Which of these 9 crystals that contain lithium has a band gap of 5.8 eV, within 0.2 eV? We'll check them one by one, using HSE06@PBE in GPAW 26.7.0. The structures weren't relaxed with the same method. That was done beforehand with PBEsol. For each candidate we already know the mean atomic mass. Here it is:

| candidate | mean atomic mass (u) |
|---|---|
| LiAgTe (half-Heusler) | 80.80 |
| LiPO3 (R-3c) | 17.18 |
| KLiAgI3 (Pmm2) | 89.10 |
| KLiTa2O6 (Cmmm) | 50.39 |
| Li16Ta2N8O (R-3) | 22.26 |
| CsLiSe2 (P6_3/mmc) | 74.45 |
| Cs4NaLiSb2Cl12 (I4/mmm) | 61.52 |
| Li2HIO (Pnma) | 31.56 |
| Li2ZnCdF6 (R3) | 30.57 |

We look at earlier results for crystals that contain lithium. Those with a higher mean atomic mass mostly show a smaller band gap. So we choose with that in mind. For LiAgTe, the band gap is 1.6 eV. That's our starting point. Below target. Next is LiPO3, whose mean atomic mass is lower, at 17.18 u. We get 5.7 eV. Good. This is the crystal we wanted.